## Crystals of space group P4/mmm: screening by density of states near the Fermi level

Target: a density of states near the Fermi level of 0.384 states/eV per atom (within 0.020 states/eV per atom) among 11 crystals of space group P4/mmm. Candidates are calculated one at a time with r2SCAN+D3(BJ) using the unnamed code.

Earlier calculations provide the mean nearest-neighbour distance for all candidates, as shown here.

```
candidate,mean nearest-neighbour distance (Å)
TaMoC2,2.199
TiNbPC,2.337
ScAuO2,2.170
TiNbAsC,2.386
NbRh,2.773
TiAlRu2,2.603
Zr4AgAu,2.986
Ti2CuRu,2.635
TiNbCN,2.161
Ta2Al5Pt,2.719
LaCuMo2O6,2.107
```

Earlier results for crystals of space group P4/mmm show that those with a larger mean nearest-neighbour distance mostly have a higher density of states near the Fermi level. This trend guides the choice of candidates, and it applies only to crystals of space group P4/mmm.

A first calculation for TiNbAsC yields 0.528 states/eV per atom.

Too high: the search moves to a smaller mean nearest-neighbour distance, choosing TiNbCN (2.161 Å). The result is 0.371 states/eV per atom.

With this result the crystal meets the target of 0.384 states/eV per atom, after two runs in all.